## Among crystals that contain arsenic, a crystal with the wanted estimated Vickers hardness

Goal: find, among 13 crystals that contain arsenic, a crystal whose estimated Vickers hardness is 7.12 GPa give or take 0.10 GPa. Method: r2SCAN, code: unnamed code, one crystal per run.

From earlier calculations we already know the formation energy of every candidate. Here they are:

| candidate | structure | formation energy (eV/atom) |
|---|---|---|
| AlInAs2 | P-4m2 | −0.5008 |
| GaAs | wurtzite | −0.4486 |
| AlGa2In3As3P3 | P31m | −0.4015 |
| AlGaAsP | I2_12_12_1 | −0.5850 |
| Al2In2SbAs3 | Pm | −0.4185 |
| Al2InAs2P | P3m1 | −0.5547 |
| Al5GaAs6 | P31m | −0.5958 |
| In4SbAsP2 | Cm | −0.3097 |
| Ga3As2P | I-4m2 | −0.4724 |
| GaIn3Sb2As2 | Fmm2 | −0.2908 |
| GaInAs2 | R3m | −0.3923 |
| In3As2P | Imm2 | −0.3845 |
| Al4As3P | Pm | −0.6500 |

Earlier results tell us that for crystals that contain arsenic, the estimated Vickers hardness is mostly lower when the formation energy is higher. That guides the choice here.

For Ga3As2P, the first candidate, the estimated Vickers hardness is 7.68 GPa. Too high. The next candidate is Al2In2SbAs3, with a higher formation energy of −0.4185 eV/atom, and it gives 5.04 GPa. The linear estimate says a formation energy of about −0.4610 eV/atom. We pick GaAs, whose formation energy of −0.4486 eV/atom is the closest available, and obtain 7.12 GPa. That meets the target of 7.12 GPa within the tolerance, and the search stops here.